**Finding the biaxial strain in the (0001) plane that gives ZrNbN2 (P-6m2) its target in-plane stress**

At which biaxial strain in the (0001) plane does the in-plane stress of ZrNbN2 (P-6m2) hit -19.5 GPa, within 2.0 GPa? We find out by running PBE calculations in the unnamed plane-wave code. Keep in mind that the calculations can only be done at -3, -1.5, +1.5 and +3 %.

First up is +1.5 %, giving 8.5 GPa. So far the result is too high. We know that more stretching needs more tensile stress, so that points to -3 % as the next setting. It gives -20.5 GPa. Close enough to the target of -19.5 GPa, so we are done after two runs.